This search aimed to find, among 8 crystals of space group R-3m that contain nitrogen, one whose c-axis product of resistivity and mean free path came within 0.30 ×10⁻¹⁶ Ω m² of 10.49 ×10⁻¹⁶ Ω m². Each candidate was calculated in turn with PBEsol using the unnamed plane-wave code.

For each candidate, the volume per atom from earlier calculations is collected in the table below.

```
candidate  volume per atom (Å³)
Zr2AlN                   16.103
Hf2AlN                   15.485
Y3N2                     18.015
Ti3N2                    10.932
Ti2AlN                   12.979
Hf2CN                    11.843
YZrN2                    12.847
ScZrN2                   11.455
```

Among crystals of space group R-3m that contain nitrogen, earlier results had shown that a larger volume per atom was mostly accompanied by a larger c-axis product of resistivity and mean free path. I used this to choose the next candidate. The first candidate was Ti2AlN, whose c-axis product of resistivity and mean free path came out as 14.29 ×10⁻¹⁶ Ω m². As the result lay above the target, YZrN2 was taken next for its smaller volume per atom of 12.847 Å³, and it gave 10.99 ×10⁻¹⁶ Ω m². This was too high, so a crystal with a smaller volume per atom was tried next: Hf2CN, with a volume per atom of 11.843 Å³. It gave 10.50 ×10⁻¹⁶ Ω m². The search therefore ended with this crystal, which came within the tolerance of the target.